Crystals that contain aluminium with a desired band gap

Among 15 crystals that contain aluminium, we seek one with a band gap of 2.0 eV ± 0.1 eV, computing candidates in turn with r2SCAN using VASP. From earlier calculations, the candidates have the following mean nearest-neighbour distances:

```
candidate            mean nearest-neighbour distance (Å)
Al7Sb3P4 (R3m)                                    2.4436
BaAlPb (P-6m2)                                    3.0829
Al2GaSb2As (Imm2)                                 2.5358
AlAg (Cmmm)                                       2.7152
Ta2Al3C4 (P6_3/mmc)                               2.0511
AlGa3InAs4P (Cm)                                  2.4413
Al3Sb2As (I-4m2)                                  2.5844
Al3NiCuPt (P4mm)                                  2.5458
Al2GaIn2Sb3As2 (Pm)                               2.6008
Al2TeS2 (I4_1md)                                  2.3361
ZnAlAsSe (R3m)                                    2.4313
LuAlO3 (P2_1/m)                                   1.9673
AlW (P3m1)                                        2.7631
AlGaCo2 (Heusler)                                 2.4517
Al2In5Sb2As5 (R3m)                                2.5929
```

Among crystals that contain aluminium, a larger mean nearest-neighbour distance has mostly gone with a smaller band gap in earlier results, and this guides the search.

1. LuAlO3 is tried first, with a band gap of 4.3 eV.
2. This is too high, so a crystal with a larger mean nearest-neighbour distance follows: AlGa3InAs4P (2.4413 Å), giving 1.0 eV.
3. The linear estimate is a mean nearest-neighbour distance of about 2.2977 Å. Al2TeS2, whose mean nearest-neighbour distance is 2.3361 Å, comes nearest and gives 3.1 eV.
4. From a straight line through the last two points, the target lies at a mean nearest-neighbour distance near 2.3912 Å. We calculate ZnAlAsSe (2.4313 Å) and obtain 2.0 eV.

This crystal fulfils the requirement, and the search is complete after four runs.